Selecting from crystals of space group P6_3/mmc by their static permittivities

The task is to find, among 10 crystals of space group P6_3/mmc, one whose static permittivity is 11.01 within 0.20. Candidates are calculated one by one with LDA, using VASP. For every candidate the minimum direct gap is already known from earlier calculations. The table below collects these values.

<table>
<tr><th>candidate</th><th>minimum direct gap (eV)</th></tr>
<tr><td>MgO</td><td>3.48</td></tr>
<tr><td>GaAgO2</td><td>2.05</td></tr>
<tr><td>Li3N</td><td>2.10</td></tr>
<tr><td>SrO</td><td>2.60</td></tr>
<tr><td>BaS</td><td>2.35</td></tr>
<tr><td>Zr2SN2</td><td>1.56</td></tr>
<tr><td>GaCuO2</td><td>1.88</td></tr>
<tr><td>NaTaO2</td><td>1.50</td></tr>
<tr><td>LiO</td><td>2.21</td></tr>
<tr><td>LiTaO2</td><td>1.91</td></tr>
</table>

Earlier results for crystals of space group P6_3/mmc show that those with a larger minimum direct gap mostly have a lower static permittivity. This trend guides the choice of candidates.

For LiTaO2, the first candidate, the calculation gives 13.74. Being too high, the value points to a larger minimum direct gap. Accordingly, LiO (2.21 eV) is calculated next, giving 8.42. A linear estimate from the two latest results places the target near a minimum direct gap of 2.06 eV. Among the remaining candidates, GaAgO2 (2.05 eV) is closest, and its result is 11.04. This crystal is the one sought, and the search ends after three runs.